The question is at which biaxial strain in the (001) plane the density of CaH2CClO3 (C2/m) comes to 2.529 g/cm³ to within 0.006 g/cm³. It is answered by calculations with PBEsol in VASP 6.6.1. The available settings are limited to -2, -1, 0, +1 and +2 %, and each run uses one of these.

Starting at 0 %, the calculation yields 2.471 g/cm³. At this stage the result is too low, and stretching a crystal usually lowers its density. Setting -1 % is therefore run next. It gives 2.500 g/cm³. The last two runs, joined by a straight line, place the target at about -2.0 %. At -2 %, the nearest setting available, the result is 2.526 g/cm³. This meets the target of 2.529 g/cm³ within the tolerance, and the search stops here.